At what biaxial strain in the (001) plane does the volume per atom of LiInO2 (I4_1/amd) come to 10.891 Å³, within a tolerance of 0.020 Å³? Calculations with LDA in SIESTA 5.4.2 are used to find out. Calculations for this entry are available only at 0, +1.2, +2.4 and +3.6 %.

The opening run is made at +1.2 % and comes out at 10.789 Å³. The value so far is too low, and since stretching a crystal usually gives it more volume, the next setting to try is +2.4 %, which gives 10.899 Å³. The value is close enough to the target of 10.891 Å³, which ends the search after two runs. An interpolation between the runs places the exact value of 10.891 Å³ at roughly +2.31 %.